The target here is a formation energy of −2.277 eV/atom for ZrHfSeS5 (single layer), accepted within 0.030 eV/atom. Runs at different values of the share of S replaced by O are calculated with PBE in Quantum ESPRESSO until one meets it. Runs are available only at the following settings: 0, 40, 60, 80 and 100 %.

Starting at 0 %, the calculation returns −1.197 eV/atom. Because the first run was made at an extreme setting and came out too high, every remaining choice lies on one side of it. The workflow therefore moves to 60 %, and this run returns −1.724 eV/atom. The last step went the right way but not far enough, so the next run is at 100 %, further on. It gives −2.272 eV/atom. This result is within the tolerance, so the search ends here.